### Maximum zone-centre phonon frequency without LO shift of BaSnN3 (cubic perovskite) as a function of pressure

At which pressure does BaSnN3 (cubic perovskite) reach a maximum zone-centre phonon frequency without LO shift of 651.8 cm⁻¹, within 8.0 cm⁻¹? Runs with PBE in SIESTA answer this. The grid of settings is fixed at 0, 1.5, 3 and 6 GPa, so every run has to use one of these.

Run 1: 3 GPa, result 629.9 cm⁻¹. The value is below target. To find the direction, a second run at 0 GPa gives 600.2 cm⁻¹.

Drawing a line through the last two results gives about 5.2 GPa. At 6 GPa the result is 667.7 cm⁻¹. The target of 651.8 cm⁻¹ is bracketed by the neighbouring settings 3 GPa and 6 GPa, yet both results miss the tolerance. The nearer one is 6 GPa, giving 667.7 cm⁻¹. A straight line between them reaches 651.8 cm⁻¹ at about 4.7 GPa. No available setting meets the target.